This entry determines the strain along [100] under uniaxial stress at which SrI2 (Pnma) attains a uniaxial stress of 0.225 GPa, within a tolerance of 0.020 GPa. The calculations use PBE and were run in VASP 6.6.1. It should be understood that results can be obtained solely at -1.5, -0.75, +0.75 and +1.5 %.

At +0.75 %, the starting point, the result is 0.119 GPa. The value obtained so far is too low. Since more stretching needs more tensile stress, the next run is made at +1.5 %, which gives 0.229 GPa. At +1.5 % the result, 0.229 GPa, is within the required tolerance. The search is complete after two runs.